### Looking through crystals that contain gallium for a set value of volume per atom

Using PBE+D3 in VASP, we go through 11 crystals that contain gallium one at a time, looking for a volume per atom of 23.19 Å³ within 0.70 Å³.

For each candidate we already know the mean atomic mass, shown in the table below.

| candidate | structure | mean atomic mass (u) |
|---|---|---|
| GaAs | rock salt | 72 |
| GaInN2 | R-3m | 53 |
| GaAl3As4 | P-43m | 56 |
| GaInGe | P6_3/mmc | 86 |
| GaAlP2 | Pmc2_1 | 40 |
| LiGaTe2 | I-42d | 83 |
| GaInSe2 | P6_3mc | 86 |
| GaSb | zinc blende | 96 |
| GaInCu2O4 | P-3m1 | 47 |
| GaCuO2 | P3m1 | 41 |
| GaInSb2 | P3m1 | 107 |

Earlier results for crystals that contain gallium show that those with a higher mean atomic mass mostly have a larger volume per atom. We use this to guide the choice. Starting with LiGaTe2, we get 29.42 Å³. Since the result is above the target, we pick GaAl3As4, with a lower mean atomic mass of 56 u. Result: 23.17 Å³. This crystal meets the target, and we stop after two runs.